The question addressed here is at which biaxial strain in the (001) plane the volume per atom of Mg2ZnHgTe3S (Pmm2) equals 31.07 Å³ to within 0.02 Å³. Calculations with MACE-MPA-0 in MACE 0.3.16 are used to answer it. The available runs are restricted to the settings -1, -0.5, 0, +0.5 and +1 %.

Starting at 0 %, the calculation returns 31.18 Å³. It is known that stretching a crystal usually gives it more volume. With the present value too high, the appropriate next setting is −1 %, and it gives 30.94 Å³. The last two results, joined by a straight line, reach the target at roughly −0.46 %. At −0.5 %, the nearest available setting, the result is 31.06 Å³. The result agrees with the target of 31.07 Å³ within the tolerance, so no further run is needed.